Screening crystals of space group R-3 that contain selenium for a specified formation energy

The question was which of 10 crystals of space group R-3 that contain selenium has a formation energy of -0.578 eV/atom, within 0.030 eV/atom. The formation energy was calculated with PET-OMat-S in UPET 0.3.1, for one candidate at a time. For each candidate the mean nearest-neighbour distance was known beforehand from earlier calculations, as shown in the following table.

| candidate | mean nearest-neighbour distance (Å) |
|---|---|
| MgSnSe3 | 2.69 |
| TlMo6Se8 | 2.58 |
| Cr2Se3 | 2.53 |
| NdMo6Se8 | 2.57 |
| MgHfSe3 | 2.66 |
| Mn3RuSe8 | 2.41 |
| MgTiSe3 | 2.55 |
| FeCo3Se8 | 2.40 |
| Li3SbSe3 | 2.61 |
| MgSiSe3 | 2.52 |

The candidates were chosen with the help of earlier results for crystals of space group R-3 that contain selenium, in which a larger mean nearest-neighbour distance mostly goes together with a lower formation energy.

1. For FeCo3Se8, the first candidate, the formation energy came out as -0.297 eV/atom.
2. Too high a result was obtained, and the next candidate, MgSiSe3, was picked for its larger mean nearest-neighbour distance of 2.52 Å. Its result is -0.581 eV/atom.

The tolerance is met, so this is the crystal that was being looked for.